## Tuning the mean nearest-neighbour distance of La2SnS2N2 (P-6m2) by pressure

For La2SnS2N2 (P-6m2), the pressure is sought that gives a mean nearest-neighbour distance of 2.4705 Å to within 0.0020 Å. Each setting is evaluated with PET-OMAD-S in UPET. Calculations are available only at 0, 1, 2 and 3 GPa, so the question can be answered only for these settings.

Starting at 2 GPa, the calculation returns 2.4611 Å.

It is known that pressure usually brings the atoms closer together. With the current value too low, the search therefore continues at 1 GPa, where the result is 2.4715 Å.

With this value inside the tolerance, no further runs are needed.